The goal is to find, among 9 crystals of space group P3m1, one with a maximum zone-centre phonon frequency without LO shift of 906.58 cm⁻¹ ± 20.00 cm⁻¹. Each candidate is calculated with PBE in VASP.

The table below lists the known mean atomic mass for every candidate.

| candidate | mean atomic mass (u) |
|---|---|
| Si5SnC6 | 27.6 |
| ZnSiP2 | 38.9 |
| LiAlO2 | 16.5 |
| Zr3Si5C8 | 31.9 |
| MgHgO2 | 64.2 |
| ScAlIn2N4 | 44.7 |
| MgHgSe2 | 95.7 |
| HgSiSbN | 91.1 |
| MgHgS2 | 72.3 |

In earlier results for crystals of space group P3m1, the maximum zone-centre phonon frequency without LO shift is mostly lower where the mean atomic mass is higher. The search relies on this within these crystals. The first candidate is Zr3Si5C8, with a maximum zone-centre phonon frequency without LO shift of 859.00 cm⁻¹. That is too low, so a crystal with a lower mean atomic mass comes next: Si5SnC6, with a mean atomic mass of 27.6 u. It gives 907.71 cm⁻¹. With this result, the sought crystal is found and the search is complete.